## Searching crystals of space group P6_3/mmc for a chosen effective hole mass

In this example we search 10 crystals of space group P6_3/mmc for one with an effective hole mass of 0.631 mₑ, within 0.050 mₑ. Each candidate's effective hole mass is calculated in turn with r2SCAN+rVV10 in VASP 6.6.1.

Here is the band gap of each candidate, as found in earlier calculations.

```
candidate  band gap (eV)
InTe                 0.7
InSe                 0.8
KMgBO3               5.0
RbMgBO3              5.0
MoS2                 1.0
MoTe2                0.9
MoSe2                1.0
WS2                  1.1
BP                   0.8
WSe2                 1.1
```

In earlier results for crystals of space group P6_3/mmc, the band gap and the effective hole mass mostly rise together, with a larger band gap going with a larger effective hole mass. This tells us which candidate to pick.

We start with RbMgBO3, whose effective hole mass comes out as 1.441 mₑ. Since the value is too high, we look for a smaller band gap. WS2 has 1.1 eV, and its result is 0.654 mₑ. The result is near enough to 0.631 mₑ, and this crystal is the one we wanted.